Searching among crystals of space group Cm that contain sulfur for a target band gap

This section seeks, among 13 crystals of space group Cm that contain sulfur, one whose band gap is 1.8 eV within 0.1 eV. Each candidate is calculated in turn with r2SCAN in GPAW 26.7.0.

Listed in the following table is the mean nearest-neighbour distance of each candidate, as obtained in earlier calculations.

```
candidate      mean nearest-neighbour distance (Å)
Cd6TeSeS4                                    2.701
Mg3ZnCd2Se3S3                                2.458
Na4Se5S                                      2.592
Cd3HgSe2S2                                   2.584
TiCu4GeS6                                    2.259
HgPb3Se2S2                                   2.738
ZnCd5Se5S                                    2.547
MnCdS2                                       2.442
Na4SeS5                                      2.466
CaMg2CdS4                                    2.493
Hg5Se2S3                                     2.592
Zn3Al3As2PS3                                 2.345
Ge2Sb2Te4S                                   2.702
```

The choice of the next candidate draws on earlier results for crystals of space group Cm that contain sulfur: there, a larger mean nearest-neighbour distance mostly accompanies a smaller band gap.

The first candidate is Cd3HgSe2S2, with a band gap of 0.8 eV.

With the value too low, MnCdS2 follows, having a smaller mean nearest-neighbour distance of 2.442 Å. It gives 1.8 eV.

With this result inside the tolerance, the search among crystals ends after two runs.